Using r2SCAN in the unnamed plane-wave code, we calculate the band gap of one candidate at a time, looking among 11 crystals of space group P6_3mc for one that gives 7.2 eV within 0.2 eV.

Each candidate's mean atomic mass is known in advance and appears in the table.

\begin{tabular}{lr}
\hline
candidate & mean atomic mass (u) \\
\hline
CdBr2 & 91 \\
BN & 12 \\
CoO & 37 \\
CdSe & 96 \\
SnS2 & 61 \\
AlN & 20 \\
GaN & 42 \\
LiGeN & 31 \\
ScAlCO & 25 \\
LiBH4 & 4 \\
LaN & 76 \\
\hline
\end{tabular}

Earlier results tell us something helpful about crystals of space group P6_3mc: those with a higher mean atomic mass mostly have a smaller band gap. We let this guide the search.

1. Our first calculation is for LiGeN, with a result of 1.8 eV.
2. To bring the value up toward the target, we try LiBH4, with a lower mean atomic mass of 4 u. The result is 7.3 eV.

This lies within the tolerance, so the search ends with this crystal.